Which of 14 crystals of space group P2_1/c has a formation energy of -0.53 eV/atom within 0.10 eV/atom? Formation energy is calculated one candidate at a time with PBEsol in VASP 6.6.1.

Known volumes per atom of the candidates, taken from earlier calculations, are listed below.

| candidate | volume per atom (Å³) |
|---|---|
| SrBiO3 | 15.401 |
| AgBO2 | 11.319 |
| BeInN | 13.177 |
| LaLuAl2O6 | 12.715 |
| ZnNiS4 | 15.508 |
| ZrSiO4 | 10.043 |
| LaYAl2O6 | 13.055 |
| Na2Zn2S3 | 21.038 |
| ZrTiO4 | 11.498 |
| NaBO2 | 13.128 |
| Pt5Se4 | 18.372 |
| PdPtTe4 | 23.779 |
| CaGa2As2 | 22.092 |
| Sn2As2O7 | 16.708 |

Earlier results for crystals of space group P2_1/c show that a larger volume per atom mostly goes with a higher formation energy. This guides the choice of candidates. For Na2Zn2S3, the first candidate, formation energy is -0.90 eV/atom. Below the target, so a larger volume per atom is tried next. CaGa2As2, at 22.092 Å³, gives -0.56 eV/atom. This crystal is the one looked for, and the search ends here.